**Which of the crystals of space group P4/m has the wanted degree of spin polarisation near the Fermi level?**

We search 8 crystals of space group P4/m for a degree of spin polarisation near the Fermi level of 68.83 %, within 2.00 %, using PBEsol calculations in VASP 6.6.1, one candidate after another. Earlier calculations give the volume per atom of each candidate, listed in the table below.

| candidate | volume per atom (Å³) |
|---|---|
| Co4PdPt5 | 13.50 |
| Co4Ni5Pd | 10.97 |
| Fe5Co4Pd | 11.44 |
| MnFeMo4B4 | 10.28 |
| CaMnB4C4 | 9.69 |
| MnFeW4B4 | 10.35 |
| LaNdB4C4 | 11.03 |
| Mn5Co4Pd | 11.77 |

For crystals of space group P4/m, the volume per atom and the degree of spin polarisation near the Fermi level mostly rise together in earlier results, with a larger volume per atom going with a higher degree of spin polarisation near the Fermi level. The choice below follows this.

The first candidate is CaMnB4C4, with a degree of spin polarisation near the Fermi level of 3.92 %.

The result is too low, so the search moves to a larger volume per atom. For Mn5Co4Pd, with 11.77 Å³, the value is 76.27 %.

Taking a straight line through the last two points, the target falls at a volume per atom of about 11.56 Å³. Nearest among the rest is Fe5Co4Pd at 11.44 Å³, giving 69.96 %.

This crystal matches the target of 68.83 % within the tolerance, so it is the one we were looking for.